### Screening the change in volume per atom of point defects in crystals that contain cadmium

The question is which of 14 point defects in crystals that contain cadmium has a change in volume per atom of -1.74 %, within 0.10 %. The change in volume per atom is calculated with r2SCAN+rVV10 in the unnamed code, one candidate at a time.

For each candidate, the distance to the site's neighbours is known from earlier calculations and appears in the following table.

\begin{tabular}{lrrr}
\hline
candidate & crystal structure & defect & mean distance to neighbours (Å) \\
\hline
GaCd2AgTe4 & I-42m & In-doped, cell of 32 atoms & 2.79 \\
TaGaCd2P4 & Pmm2 & Si-doped, cell of 32 atoms & 2.59 \\
MgCdSe2 & P3m1 & I-doped, cell of 36 atoms & 2.99 \\
Al4CdP4Se & R3m & Sb-doped, cell of 40 atoms & 2.69 \\
Cd2Sn2Sb3P & C2 & In-doped, cell of 32 atoms & 2.75 \\
CdPbTe2 & R-3m & Bi-doped, cell of 28 atoms & 3.17 \\
CdSiP2 & I-42d & Mo-doped, cell of 40 atoms & 2.36 \\
BeCdGe2As4 & I-4 & Sb-doped, cell of 40 atoms & 2.69 \\
NaCdSb & Pnma & Ga-doped, cell of 24 atoms & 2.82 \\
BaCd2P2 & P-3m1 & S-doped, cell of 30 atoms & 2.80 \\
Ga4CdO7 & C2/c & Si-doped, cell of 24 atoms & 1.65 \\
CdTe & zinc blende & Zr-doped, cell of 32 atoms & 2.85 \\
CdSe & wurtzite & Fe-doped, cell of 36 atoms & 2.46 \\
CdAg2SnSeS3 & Cm & Co-doped, cell of 32 atoms & 2.32 \\
\hline
\end{tabular}

Earlier results for point defects in crystals that contain cadmium show that those with a larger distance to the site's neighbours mostly have a larger change in volume per atom, and this guides the choice of candidates. Fe-doped CdSe comes first and gives -1.22 %. This is too high, so a crystal with a smaller distance to the site's neighbours is next: Co-doped CdAg2SnSeS3, with 2.32 Å. It gives -1.68 %. The search therefore ends here, with this crystal as the one sought.